Runs with PBEsol in the unnamed plane-wave code are used to find the thickness of a film with (11-20) faces at which MgZn2CdS4 (P3m1) reaches a minimum direct gap of 2.45 eV. A deviation of up to 0.03 eV is accepted. Calculations are available only at 3.9, 5.9, 7.8 and 9.8 Å.

The first run is at 3.9 Å. It gives 2.90 eV. The first run used an extreme setting. Its value was too high. Only settings on one side remain. The next run uses 7.8 Å. It gives 2.44 eV. This is within the tolerance. The search ends here.